We determine the biaxial strain in the (0001) plane at which NbWTeSe3 (P3m1) has a strain normal to the plane of 0.7 %. The tolerance is 0.1 %. Calculations use r2SCAN+rVV10 as implemented in the unnamed code. Calculations are available only at -3, -1.5, +1.5 and +3 %.

The first run, at +3 %, gives -1.2 %. The current result is too low. It is known that a crystal that is stretched in a plane usually gets thinner across it. This points to +1.5 %, which yields -0.6 %. A linear estimate places the target near -1.7 %. The closest available setting is -1.5 %. The run gives 0.6 %. This agrees with the target within the tolerance, and the search ends.